Using PBE in VASP 6.6.1, we look for the biaxial strain in the (001) plane that brings the mean nearest-neighbour distance of Sc3P2 (P4/m) to 2.602 Å, with a tolerance of 0.002 Å. The available settings are limited to -1.5, -1, -0.5 and 0 %.

The first calculation is done at 0 %. It comes out at 2.621 Å. Our current value is too high, and stretching a crystal usually moves its atoms apart. The search therefore moves to -1 %, which gives 2.605 Å.

We are heading in the right direction, just not far enough yet. At -1.5 % the result is 2.597 Å. No setting reaches the target. The settings -1.5 % and -1 % are neighbours, and the target of 2.602 Å lies between their results, but neither result is within the tolerance. The closer one is -1 %, with 2.605 Å. A straight line between the two results would reach the target at about -1.19 %.